Search among crystals that contain sulfur by longitudinal speed of sound

Among 13 crystals that contain sulfur, the aim is a longitudinal speed of sound of 3.3 km/s within 0.1 km/s. Candidates are calculated one after another with PET-MAD-S 1.6 in UPET. The following table lists the known mean atomic mass of every candidate.

```
candidate     structure  mean atomic mass (u)
Cu6MoSnS8            Pm                 53.28
MgHgS2             P3m1                 72.25
CdHgTeS            P3m1                118.16
Hg2SeS           P6_3mc                128.05
Hg4Te2SeS            Cm                146.07
CdHgSeS            P222                106.01
GaCd2CuS4         I-42m                 60.79
Ga2TeSeS             Cc                 75.62
Hg6SeS5            P3m1                120.23
TiCu4GeSe3S3         Cm                 58.98
Ba2Se3S              P1                 90.61
Zn5HgTe5S          P3m1                 99.80
Cd5TeS4             R3m                 81.79
```

Guiding the choice is a trend seen in earlier results for crystals that contain sulfur: a higher mean atomic mass mostly goes with a lower longitudinal speed of sound.

Starting with Cu6MoSnS8, the calculation gives 4.8 km/s.

For Hg6SeS5, chosen for its higher mean atomic mass of 120.23 u after a result that was too high, the calculation gives 3.0 km/s.

Next is CdHgSeS, with a mean atomic mass of 106.01 u, closest among the remaining candidates to the estimate of 109.07 u from a straight line through the last two results. It gives 3.3 km/s.

The target of 3.3 km/s is met within the tolerance by this crystal, and no further candidates are needed.